### Search for a target work function among films with (110) faces

Using AM05 in SIESTA 5.4.2, I went through 16 films with (110) faces one at a time to find one with a work function of 4.429 eV, allowing 0.100 eV. The table below lists the mean nearest-neighbour distance of each candidate, taken from earlier calculations.

| candidate | crystal structure | film | mean nearest-neighbour distance (Å) |
|---|---|---|---|
| NaBi(110) | P4/mmm | 12.0 Å | 3.3585 |
| Ti3Fe2Ru(110) | – | 12 Å, Ru at the surface | 2.5213 |
| Li2HfPd4Sn(110) | – | 9 Å, Hf at the surface | 2.6308 |
| La2MgCd(110) | – | 11 Å, Mg at the surface | 3.2939 |
| VNi2SiGe2(110) | – | 8 Å, V at the surface | 2.3381 |
| Ti3ZnFe2(110) | – | 12 Å, Zn at the surface | 2.5096 |
| LiSc(110) | P4/mmm | 12.5 Å | 2.9527 |
| Fe(110) | bcc | 9.9 Å | 2.4025 |
| MnCoNiPd(110) | Pmm2 | 8.6 Å | 2.4305 |
| FeNi2SiGe2(110) | – | 8 Å, Fe at the surface | 2.3256 |
| CaCdAu2(110) | Heusler | 9.7 Å | 2.9156 |
| La2ZnCd(110) | – | 11 Å, Zn at the surface | 3.1767 |
| NiRu(110) | P4/mmm | 10.9 Å | 2.5004 |
| LiPd2Sn(110) | – | 9 Å, Sn at the surface | 2.6270 |
| Li2GaPd4Sn(110) | – | 9 Å, Ga at the surface | 2.5729 |
| LiBi(110) | P4/mmm | 14.1 Å | 3.1135 |

Among films with (110) faces, earlier results showed mean nearest-neighbour distance and work function mostly moving in opposite directions: a larger mean nearest-neighbour distance usually meant a smaller work function. This guided the choice.

I started with La2MgCd(110), which gave 2.156 eV. The result fell short, so the next pick was Fe(110), which has a smaller mean nearest-neighbour distance (2.4025 Å). That gave 4.651 eV. From a linear estimate based on the last two results, the target corresponded to a mean nearest-neighbour distance of roughly 2.4818 Å. The closest remaining candidate was NiRu(110), at 2.5004 Å, which gave 4.668 eV. The step to NiRu(110) led away from the target, against expectation, so the mean nearest-neighbour distance did not tell the whole story. The search continued. Since the value was too high, I went for Li2GaPd4Sn(110), with a larger mean nearest-neighbour distance of 2.5729 Å. It came out at 3.879 eV. Joining the last two results with a straight line gave about 2.5224 Å for the mean nearest-neighbour distance needed. I picked Ti3Fe2Ru(110) (2.5213 Å), the nearest one left, and got 4.363 eV. With this crystal inside the tolerance, the search was complete after five runs.